Take CoNiAs2 (Pmma). We change its share of As replaced by P until the lattice parameter a is 4.904 Å, within 0.006 Å. The calculations are PBEsol, done in VASP. Nothing between the listed points is computed. The available settings are 0, 25, 50, 75 and 100 %.

The search begins at 100 %, which gives 4.801 Å. At the extreme setting used first, the computed value is too low. The remaining settings lie on a single side, and 50 % is taken next. It gives 4.906 Å. This meets the target 4.904 Å within the tolerance. No more runs are needed. Between the runs, interpolation gives about 51.0 % for a value of exactly 4.904 Å.